Tuning the volume per atom of Mo6PbS8 (R-3) by biaxial strain in the (0001) plane

Target: a volume per atom of 17.848 Å³ for Mo6PbS8 (R-3), within 0.050 Å³. Calculations with PBEsol in GPAW search over biaxial strain in the (0001) plane. Available settings for runs: -1.2, 0, +1.2 and +2.4 %, and none in between.

The first run, at 0 %, gives 18.156 Å³. The value so far is too high. Since stretching a crystal usually gives it more volume, the next run uses -1.2 %, which gives 17.838 Å³. That meets the target of 17.848 Å³ within tolerance. The search stops here, after two runs. By interpolation, about -1.16 % would give exactly 17.848 Å³.